The aim here is to find the thickness of a film with (001) faces at which the minimum direct gap of LiF (rock salt) reaches 7.053 eV, within 0.004 eV. The calculations use PBEsol in VASP 6.6.1. Calculations were possible only at 4, 10, 16 and 22 Å.

Our first run is at 16 Å, and it comes out at 7.062 eV. That is too high, and one run does not tell us which way to go, so a second run follows at 22 Å. It gives 7.071 eV. That moved away from the target, so the next run is on the other side, at 10 Å, with 7.052 eV. That is close enough to the target of 7.053 eV, and the search stops after three runs.

For reference, every run from this section is collected in the following table, in the order it was carried out.

| thickness (Å) | minimum direct gap (eV) |
|---|---|
| 16 | 7.062 |
| 22 | 7.071 |
| 10 | 7.052 |